To find which of 13 crystals that contain cadmium has a maximum zone-centre phonon frequency without LO shift of 445.1 cm⁻¹ within 20.0 cm⁻¹, I calculated the candidates one by one with PET-OMat-S in UPET.

Each candidate's bulk modulus was already available from earlier calculations. I list them here.

```
candidate   structure  bulk modulus (GPa)
ZrCdSeO2       P4/mmm                  90
CdHgTeSe         Pmm2                  38
MgCdTe2          P3m1                  35
Mg2CdCo3O6       P3m1                 149
Mg2Cd2HgS5       P3m1                  53
Zn2CdHgTe4         Cm                  37
Cd3CoNi3Ag       P4mm                  93
Li3Cd           Fm-3m                  22
Be3Cd3TeS5       P3m1                  57
CdCoO2         P4/mmm                 143
CdNiS2            R3m                  66
In4CdP4Se         R3m                  55
CdPbTeSe         P3m1                  32
```

Earlier results for crystals that contain cadmium show that those with a higher bulk modulus mostly have a higher maximum zone-centre phonon frequency without LO shift. I used this to guide the choice of the next candidate. Starting with Mg2CdCo3O6, I obtain 579.1 cm⁻¹. Since the result exceeds the target, the next candidate has a lower bulk modulus. I took Cd3CoNi3Ag (93 GPa) and obtained 212.4 cm⁻¹. A linear estimate from the last two points gives a bulk modulus of about 129 GPa, so I chose CdCoO2, whose bulk modulus of 143 GPa is the nearest among the remaining candidates. This gives 452.8 cm⁻¹. That is within the tolerance of the target, and I stopped the search at this crystal.